**Finding the shear strain between [11-20] and [1-100] at which LuSiO (R-3m) reaches a target mean nearest-neighbour distance**

For LuSiO (R-3m), we look for the shear strain between [11-20] and [1-100] that gives a mean nearest-neighbour distance of 2.2625 Å within 0.0004 Å. Each run is a calculation with WC in SIESTA. Only the settings 0, +1.12, +2.25 and +3.38 % can be used in the calculations.

The run at +2.25 % serves as a starting point and gives 2.2566 Å. This is too low. Since a single run does not show in which direction to proceed, a second run is made at +1.12 %. It gives 2.2594 Å.

From the last two runs, a linear estimate gives about -0.1 %. The next run is made at 0 %, the setting closest to it, with the result 2.2626 Å. With this value the target of 2.2625 Å is met within the tolerance, and the search is finished.